**Searching among crystals of space group C2/m that contain chlorine for a given minimum direct gap**

Using LDA (VWN) in FLEUR, we calculate the minimum direct gap of one candidate after another from 13 crystals of space group C2/m that contain chlorine until one comes within 0.1 eV of 2.9 eV. The geometries were not relaxed with the method used here but beforehand with PBE+D3(BJ).

As a guide, the table below shows the mean atomic mass of each candidate, known beforehand.

| candidate | mean atomic mass (u) |
|---|---|
| CaCdCl4 | 49 |
| Mg2ZnCl6 | 36 |
| CuBiCl4 | 69 |
| Cd3Bi2S2Cl8 | 74 |
| InAgCl4 | 61 |
| ZnCdCl4 | 53 |
| LiBiCl4 | 60 |
| AuBiCl4 | 91 |
| AgSbCl4 | 62 |
| Hg3Bi2S2Cl8 | 91 |
| MgCdCl4 | 46 |
| MgZnCl4 | 39 |
| AlCl3 | 33 |

Since earlier results for crystals of space group C2/m that contain chlorine show the minimum direct gap mostly to be smaller when the mean atomic mass is higher, the candidates are chosen with this in mind.

For the first candidate, MgCdCl4, the minimum direct gap comes out at 3.8 eV. The result is above the target. We therefore move to a higher mean atomic mass and take LiBiCl4 (60 u), which gives 2.8 eV. The result fits the target, so this is the crystal in question. In all, two runs were made.